For TaNbMoP3 (Amm2), the strain along [100] under uniaxial stress is sought at which the volume per atom equals 15.43 Å³ to within 0.01 Å³. The calculations employ r2SCAN and were run in VASP. Calculations can be carried out only at the following settings: -2, -1, 0, +1 and +2 %.

The initial run was made at 0 % and produced 15.38 Å³. It is established that stretching a crystal usually gives it more volume. Given that the value so far is too low, the next setting to examine is +2 %, and its result is 15.47 Å³. A linear estimate from the last two results places the target at about +1.1 %. The run was made at +1 %, the closest setting available, and yielded 15.42 Å³. This value agrees with the target of 15.43 Å³ within the tolerance, and the search ends here.